**The biaxial strain in the (001) plane that gives KTaO3 (cubic perovskite) a chosen band gap**

The target is a band gap of 2.13 eV for KTaO3 (cubic perovskite), within 0.01 eV. The setting to vary is biaxial strain in the (001) plane. Each run uses rev-vdW-DF2 in CP2K 2026.2. The settings at which a calculation may be performed are restricted to -0.75, 0, +0.75 and +1.5 %.

At 0 %, the first run yields 2.11 eV.

The value is below the target. The direction is not yet known. A second run at −0.75 % gives 2.13 eV.

The target is met within the tolerance. That ends the search after two runs.